Mean nearest-neighbour distance of TaWAs2 (Pmm2) as a function of biaxial strain in the (100) plane

At what biaxial strain in the (100) plane is the mean nearest-neighbour distance of TaWAs2 (Pmm2) equal to 2.5611 Å, within 0.0020 Å? r2SCAN calculations in the unnamed code give the answer. The available settings are -3.6, -2.4, -1.2 and 0 %, and no others can be run.

A run at 0 % yields 2.5768 Å. -1.2 % comes next, because stretching a crystal usually moves its atoms apart and the value so far is too high. It gives 2.5611 Å. That result is close enough to 2.5611 Å. The search stops after two runs.